### Finding the biaxial strain in the (100) plane that gives Cd4HgTe3Se2 (Imm2) the strain normal to the plane I want

The question is at which biaxial strain in the (100) plane the strain normal to the plane of Cd4HgTe3Se2 (Imm2) reaches 0.42 %, within 0.08 %, and Stillinger-Weber calculations in LAMMPS 22 Jul 2025 are used to find it. Runs are only possible at -1, -0.5, +0.5 and +1 %, so the answer has to come from one of those settings.

Starting at +1 %, the calculation yields -0.78 %. The value so far is too low, and since a crystal that is stretched in a plane usually gets thinner across it, the next setting to try is +0.5 %, which gives -0.39 %. A straight line through the last two runs reaches the target at about -0.54 %. The nearest available setting is -0.5 %, which gives 0.41 %. That meets the target within the tolerance, so we can stop here.